The aim is to identify, among 13 crystals of space group P4/mmm, a crystal whose density of states near the Fermi level is 0.60 states/eV per atom within 0.02 states/eV per atom. Calculations with r2SCAN+rVV10 in VASP 6.6.1 are performed on one candidate at a time. The atomic positions and cell shapes were taken from earlier relaxations carried out with PBE.

The table below gives the mean atomic mass, known in advance, for every candidate.

| candidate | mean atomic mass (u) |
|---|---|
| Ba2TiRuO6 | 51.96 |
| Ca2TiRuO6 | 32.51 |
| Hf3NbN4 | 85.55 |
| TaCo2Cu | 90.59 |
| TiCdSO2 | 44.87 |
| MnAl | 40.96 |
| Mg6HgSn | 58.14 |
| La2TiRuO6 | 52.28 |
| VWN2 | 65.70 |
| MoTeSe6 | 87.17 |
| Cr6IrRuN2 | 63.33 |
| FePt | 125.46 |
| Sr2TiRuO6 | 42.02 |

Among crystals of space group P4/mmm, previous calculations indicate that a higher mean atomic mass generally accompanies a higher density of states near the Fermi level. The search is directed accordingly.

The first candidate is La2TiRuO6, and its density of states near the Fermi level comes out at 0.23 states/eV per atom. Because this value is below the target, the next calculation concerns Hf3NbN4, whose mean atomic mass is higher, at 85.55 u. It returns 0.33 states/eV per atom. This result is too low, so a crystal with a higher mean atomic mass is taken next: FePt, whose mean atomic mass is 125.46 u. It gives 0.61 states/eV per atom. With 0.61 states/eV per atom, FePt satisfies the target of 0.60 states/eV per atom, after three runs.